# Target density of TiSe5 (Cmcm) by varying the pressure

Question: which pressure gives TiSe5 (Cmcm) a density of 5.225 g/cm³, to within 0.010 g/cm³? Runs with VASP at the rev-vdW-DF2 level settle it. The calculations are limited to 0, 0.5, 1 and 1.5 GPa.

Starting at 0 GPa, we obtain 5.060 g/cm³.

0.5 GPa is run next, because the value is too low and pressure raises the density. It gives 5.149 g/cm³.

From a straight line through the last two runs, the estimate is 0.93 GPa. The run at 1 GPa, nearest to it, gives 5.229 g/cm³.

That matches 5.225 g/cm³ within tolerance, so the search stops here, after three runs.

The runs described above, in sequence:

```
pressure (GPa)  density (g/cm³)
0                         5.060
0.5                       5.149
1                         5.229
```